**Searching over the biaxial strain in the (10-10) plane for a target mean nearest-neighbour distance in Si2GeSn3 (P3m1)**

In this example we ask at which biaxial strain in the (10-10) plane the mean nearest-neighbour distance of Si2GeSn3 (P3m1) reaches 2.5690 Å, within 0.0010 Å. We answer the question with calculations using SevenNet-l3i5 in SevenNet 0.13.0. The calculations can be carried out only at the following settings: -1, -0.5, 0, +0.5 and +1 %.

Our starting point is 0 %, which gives 2.5648 Å. Our result is too low, and we use what is known to decide the next step. As stretching a crystal usually moves its atoms apart, the appropriate setting is +0.5 %. With it we obtain 2.5696 Å. The value agrees with the target of 2.5690 Å within the tolerance, which concludes the search after two runs. Interpolation between the runs places the exact value of 2.5690 Å at about +0.438 %.